Ge2SiN4 (I-42d): finding the strain along [100] under uniaxial stress that gives the wanted transverse strain

At what strain along [100] under uniaxial stress does the transverse strain of Ge2SiN4 (I-42d) reach 0.5 %, within 0.1 %? We answer this with MACE-MPA-0+D3(BJ) calculations in MACE 0.3.16. Keep the available settings in mind. They are -3, -1.5, +1.5 and +3 %, and nothing in between.

First run: at +1.5 %, we get -0.5 %.
With the value too low, we look to what we know: a crystal that is stretched in one direction usually shrinks across it. This points to -1.5 %, which gives 0.5 %.
The search ends here, after two runs, since this result meets the target within the tolerance.